We ask which of 11 crystals of space group Cm that contain oxygen has a longitudinal speed of sound of 7.40 km/s, within 0.10 km/s. The longitudinal speed of sound is calculated with SevenNet-0 in SevenNet 0.13.0, one candidate at a time. Each candidate's volume per atom is known from earlier calculations. These values are shown below.

\begin{tabular}{lr}
\hline
candidate & volume per atom (Å³) \\
\hline
Mg3ScAl3In2O12 & 11.404 \\
MgCd4O5 & 16.000 \\
MgZn2Cd3O6 & 14.506 \\
Ba3Al2SnO8 & 14.441 \\
TaVCdO6 & 13.115 \\
LuAlGaInO6 & 11.957 \\
Ag2HgSiTeSe2O & 25.764 \\
HfTi2VO8 & 12.891 \\
MgZn3CdO5 & 13.198 \\
HfIn2GeO7 & 14.518 \\
NaSn2HO5 & 13.724 \\
\hline
\end{tabular}

Earlier results give a useful pointer here: among crystals of space group Cm that contain oxygen, those with a larger volume per atom tend, in most cases, to have a lower longitudinal speed of sound. The first candidate is TaVCdO6, and its longitudinal speed of sound comes out as 4.95 km/s. This is too low, so a crystal with a smaller volume per atom is chosen next: Mg3ScAl3In2O12, with a volume per atom of 11.404 Å³. It gives 7.40 km/s. Since this result falls within the tolerance, this is the crystal that was sought, found after two runs.